Finding the pressure that gives H4CSN2 (Pnma) a set band gap

VASP calculations with DD-RSH-CAM guide the search. The target is a band gap of 5.538 eV for H4CSN2 (Pnma), within 0.040 eV. We vary the pressure. We take the structures as relaxed with r2SCAN+D3(BJ). We restrict the search to the settings we can compute, which are 0, 1.5, 3 and 4.5 GPa.

We start at 0 GPa. The result is 6.300 eV.
The first run used a setting at one end of the range and gave a value that is too high. Only settings on one side remain. The next run therefore uses 3 GPa, which gives 5.668 eV.
The last step goes the right way but not far enough. We move on to 4.5 GPa. It gives 5.466 eV.
No setting meets the target of 5.538 eV. The settings 3 GPa and 4.5 GPa are neighbours, and the target lies between their results. Neither result falls within the tolerance. The closest is 4.5 GPa, with 5.466 eV. A straight line between the two results reaches 5.538 eV at about 4.0 GPa.